Looking for the biaxial strain in the (0001) plane that puts the density of Sc2AlGaN4 (P3m1) at 4.24 g/cm³ to within 0.01 g/cm³, using PET-OMAD-S+D3(BJ) calculations in UPET. The available settings are limited to -3, -2, -1 and 0 %, and the answer must be sought among these.

Starting point 0 %, result 4.11 g/cm³.

−1 % is the next setting to try, since the current value is too low and stretching a crystal usually lowers its density. It comes out at 4.15 g/cm³.

A straight line through the last two runs hits the target at about −3.2 %. The nearest available setting is −3 %, which gives 4.24 g/cm³.

That matches 4.24 g/cm³ within the tolerance. Search finished.